Finding the pressure that gives MgCdPb2O4 (P4mm) the wanted band gap

Problem: at which pressure does the band gap of MgCdPb2O4 (P4mm) reach 1.199 eV, to within 0.004 eV? We answer this with r2SCAN+rVV10 calculations in VASP. The crystal structures had been relaxed with rev-vdW-DF2 before these calculations. Keep in mind that calculations are available only at 0, 2, 4 and 6 GPa, so the answer has to be one of these settings.

A first run at 0 GPa gives 1.144 eV.

A value that is too low at an extreme setting leaves only one direction open. Accordingly, 4 GPa was examined next, and it gave 1.196 eV. The result lies within the tolerance, and we are done.